## Tuning the density of MgO (wurtzite) by pressure

The question considered here is the pressure at which MgO (wurtzite) attains a density of 3.13 g/cm³, with a tolerance of 0.01 g/cm³. Calculations with PET-OMAD-S, carried out in UPET 0.3.1, are used to answer it. Calculations are available only at 0, 1.5, 3, 4.5 and 6 GPa.

At 4.5 GPa, the starting point, the calculation gives 3.11 g/cm³. Pressure raises the density, as is known. As the value so far is too low, the search continues with 6 GPa, which produces 3.14 g/cm³. This satisfies the tolerance. The search therefore ends, having required two runs in total. By interpolation between the runs, the exact target of 3.13 g/cm³ would correspond to about 5.50 GPa.